### Finding the pressure at which Ge3Sn4 (C2/m) reaches a target density

The aim was to find the pressure that brings the density of Ge3Sn4 (C2/m) to 6.889 g/cm³, within a tolerance of 0.040 g/cm³, on the basis of PBE calculations carried out in VASP. Runs can be carried out only at 0, 2, 4, 6 and 8 GPa, with no intermediate settings.

The search starts at 0 GPa with a result of 6.407 g/cm³.

It is known that pressure raises the density. As the value reached so far is too low, the search moves to the side this points to, where 4 GPa gives 6.915 g/cm³.

The result lies close enough to 6.889 g/cm³ to fall within the tolerance, and no further runs are needed.